## Which biaxial strain in the (0001) plane gives the target density for Ni3TeO6 (R3)

To find out which biaxial strain in the (0001) plane brought the density of Ni3TeO6 (R3) to 6.18 g/cm³ (within 0.01 g/cm³), I did a series of calculations in SevenNet with SevenNet-0. I was limited to runs at -2, -1, 0, +1 and +2 %, so no intermediate settings were tried.

Starting at −1 %, I got 6.25 g/cm³. Since stretching a crystal usually lowers its density and the current value was too high, the next run went to 0 %. That run gave 6.18 g/cm³. That matched the target of 6.18 g/cm³ within the tolerance, so I stopped.